Cd4Te2SeS (Amm2): share of Cd replaced by Zn required for a given lattice parameter b

We seek the share of Cd replaced by Zn that brings the lattice parameter b of Cd4Te2SeS (Amm2) to 8.310 Å, within 0.030 Å, using PBEsol calculations in VASP 6.6.1. Only the settings 0, 25, 50, 75 and 100 % are available for calculation.

Run 1 (100 %): 8.203 Å. The starting setting was at one end of the range, and it fell short. Hence only settings on the opposite side are left, and 50 % is tried next, giving 8.551 Å. The last two runs, joined by a straight line, put the target near 85 %. Run at 75 %, the closest available: 8.315 Å. This is close enough to the target, and the search ends here after three runs.